The question addressed here is which of 10 crystals of space group Pmmm that contain germanium reaches a lattice parameter a of 3.840 Å, allowing a deviation of 0.050 Å. Candidates were calculated singly with PBEsol in CP2K. The following table gives the previously known mean atomic mass for every candidate.

| candidate | mean atomic mass (u) |
|---|---|
| W2SiGeTe8 | 124 |
| TiNbSiGe | 60 |
| Ta3Ge5 | 113 |
| TiTaGe2 | 94 |
| Ge3SnS4 | 58 |
| ZrTiSiGe | 60 |
| SiGeO4 | 27 |
| Ge3SnTe4 | 106 |
| Si2GeSnO8 | 31 |
| Ge3SnSe4 | 82 |

In earlier results for crystals of space group Pmmm that contain germanium, crystals with a higher mean atomic mass have mostly shown a larger lattice parameter a. This observation is used to choose among the candidates.

A first calculation on Ge3SnTe4 yields 4.286 Å. The value lies above the target. Ge3SnSe4, whose mean atomic mass is lower at 82 u, is therefore calculated next and gives 4.050 Å. The next candidate is ZrTiSiGe, selected for its lower mean atomic mass of 60 u, since the previous value was too high. Its result is 3.820 Å. This is the crystal that was looked for, and the search concludes after three runs.